I search for the biaxial strain in the (0001) plane at which the density of Sc2AlBiO6 (R3) comes to 6.183 g/cm³, accepting a deviation of 0.010 g/cm³. Each run is a PET-MAD-S 1.6 calculation in UPET. For the calculations, I am limited to -2, -1, 0, +1 and +2 %.

I start at 0 %, which gives 6.069 g/cm³. -2 % is the next setting I try, because the value is too low and stretching a crystal usually lowers its density. It yields 6.214 g/cm³. With the target between the values at -2 % and 0 %, I go to -1 % and find 6.142 g/cm³. Since -2 % and -1 % are adjacent settings whose results straddle the target of 6.183 g/cm³, and both fall outside the tolerance, no setting succeeds. I report -2 % as the closest, with 6.214 g/cm³, and an interpolated estimate of about -1.6 %.